# Search over pressure for a target density in Ru (hcp)

At which pressure does the density of Ru (hcp) come to 12.39 g/cm³, within 0.02 g/cm³? Calculations with PBE in VASP 6.6.1 are used to answer this. Runs are possible at 0, 2.5, 5, 7.5 and 10 GPa only, so the answer has to be one of these settings.

Starting at 10 GPa, the calculation gives 12.57 g/cm³.

It is known that pressure raises the density. With the current value too high, this points to 7.5 GPa, and the result there is 12.48 g/cm³.

Linear estimation from the last two runs gives about 5.0 GPa. At 5 GPa, the closest setting available, the result is 12.39 g/cm³.

This is within the tolerance, and the search ends after three runs.